The aim here is to find the biaxial strain in the (0001) plane for which Al5InN6 (P3m1) has a minimum direct gap of 1.516 eV, to within 0.010 eV. Calculations were carried out with CP2K 2026.2 at the LDA level. Runs are available at -2.4, -1.6, -0.8 and 0 % and at no other settings.

We began at 0 %, which yields 1.670 eV. Since the first run was made at an extreme setting and the value obtained was too high, the remaining settings all lie on one side. Of these, -1.6 % is the next, and it gives 1.514 eV. As this falls within the tolerance, the search stops, having taken two runs in total.